# Finding the pressure that gives FeCo (CsCl type) a chosen Fermi velocity

Our task is to find the pressure for which the Fermi velocity of FeCo (CsCl type) comes to 4.422 ×10⁵ m/s, allowing a deviation of 0.004 ×10⁵ m/s. The calculations are done with PBE in CP2K 2026.2. Runs were not possible at arbitrary settings. We could use 0, 1.5, 3 and 4.5 GPa and no others.

We begin at 1.5 GPa and obtain 4.446 ×10⁵ m/s. The value is above the target. With only one point we cannot yet say in which direction to move, so we try 4.5 GPa next and get 4.396 ×10⁵ m/s.

Drawing a straight line through the last two results, we expect the target near 2.9 GPa. We take the closest setting we can, 3 GPa, and get 4.422 ×10⁵ m/s. That is close enough to the target of 4.422 ×10⁵ m/s, and no further runs were needed. In total the search took three runs.